This entry tracks a search for the biaxial strain in the (001) plane that brings the band gap of GeO2 (rutile) to 1.607 eV, within 0.006 eV, using rSCAN calculations in GPAW 26.7.0. Structures were relaxed with PBE first, and the properties were then calculated on those fixed structures with a different method. Calculations are available only at the following settings: 0, +0.75, +1.5 and +2.25 %.

Starting from +0.75 %, the first result is 1.680 eV. The value is above the target. With only one point the direction is not yet known, so we tried +1.5 % next and got 1.636 eV. A straight-line estimate through the last two runs lands at about +1.99 %. Since +2.25 % is the nearest available setting, that was run next, giving 1.604 eV. The search is finished: the result lies within the tolerance, reached in three runs.

All runs mentioned so far are collected in the following table, in the order they were carried out.

| strain (%) | band gap (eV) |
|---|---|
| 0.75 | 1.680 |
| 1.5 | 1.636 |
| 2.25 | 1.604 |